### Worked example: the strain along [100] under uniaxial stress at which Ti4CN (I-4m2) reaches a given transverse strain

We wish to know the strain along [100] under uniaxial stress at which the transverse strain of Ti4CN (I-4m2) comes to 0.224 %, give or take 0.040 %. Calculations with PET-MAD-S 1.6, carried out in UPET 0.3.1, will settle the question. The calculations can be carried out only at the following settings: -2, -1, +1 and +2 %.

We begin at +1 % and obtain -0.206 %.

Our value is too low at this stage. Since a crystal that is stretched in one direction usually shrinks across it, the next setting to try is -2 %, and it gives 0.453 %.

A straight line through the last two runs reaches the target at about -1.0 %. The nearest available setting is -1 %, which gives 0.217 %.

That result is close enough to the target of 0.224 %, and the search ends after three runs.